This search looks for a minimum direct gap of 1.00 eV, within 0.07 eV, among 9 crystals of three elements. Each candidate is calculated in turn, using optB86b-vdW+U in VASP. Structure relaxation was done with r2SCAN prior to the calculations listed here. Candidates and their known mean atomic mass:

| candidate | mean atomic mass (u) |
|---|---|
| Mg2ZnO3 (P6_3/mmc) | 27.00 |
| Mg2ZnO3 (P-6m2) | 27.00 |
| Mg2ZnO3 (P-3m1) | 27.00 |
| TiMnO3 (R3c) | 30.16 |
| TaNbO5 (Cmcm) | 50.55 |
| TaVO5 (Cmcm) | 44.56 |
| TiWO5 (Pm) | 44.53 |
| ZnCd5S6 (P3m1) | 68.32 |
| ZnCd5Te6 (P3m1) | 116.09 |

The search relies on a rule for crystals of three elements. From earlier results, those with a higher mean atomic mass mostly show a smaller minimum direct gap.

1. The search begins with TaNbO5, which gives 1.33 eV.
2. Above the target, so we move to a higher mean atomic mass. ZnCd5S6 has 68.32 u and gives 1.09 eV.
3. The result is above the target. Next is ZnCd5Te6, whose mean atomic mass is higher, at 116.09 u. It gives 0.59 eV.

The search ends without a match. Based on the results so far and the search rule, the wanted crystal should have a mean atomic mass between 68.32 u and 116.09 u. No untried candidate has a mean atomic mass in that range. The closest result was for ZnCd5S6, with 1.09 eV.